I looked for a crystal among 14 crystals that contain indium with a maximum zone-centre phonon frequency without LO shift of 173 cm⁻¹ within 20 cm⁻¹, calculating one candidate at a time with PBE in VASP 6.6.1. Below is the volume per atom of each candidate, taken from earlier calculations.

```
candidate    structure  volume per atom (Å³)
Al3In       Cu3Au type                19.220
GaInBi2          P-4m2                36.824
Al3Ga2InN6        P31m                11.825
InAgSn            P3m1                24.037
LuInAu2        Heusler                20.834
GaInN2           P-4m2                13.812
Al2InSb2As          Cm                29.687
ZnAlInS4           R3m                20.939
GaInSbP           Pmm2                28.106
Al2InAsP2           Cm                23.444
In3Ag           P4/mmm                24.272
Al2GaInN4        P-42m                12.140
Sc2GaInO6        P-3m1                12.623
Sc3AlIn2N6        C2/m                11.589
```

Among crystals that contain indium, a larger volume per atom has mostly gone with a lower maximum zone-centre phonon frequency without LO shift in earlier results. That guided the choice here.

Al3In comes first. The calculation gives 237 cm⁻¹. That is too high, so the next candidate has a larger volume per atom: ZnAlInS4, at 20.939 Å³. It gives 442 cm⁻¹. Contrary to expectation from volume per atom, the result for ZnAlInS4 lies further from the target. The search continues with another candidate. Since the value is too high, the next choice is Al2InSb2As, whose volume per atom is larger at 29.687 Å³. The result is 326 cm⁻¹. The result is above the target, so I took GaInBi2, with a larger volume per atom of 36.824 Å³. It gives 165 cm⁻¹. That meets the target of 173 cm⁻¹, and the search stops after four runs.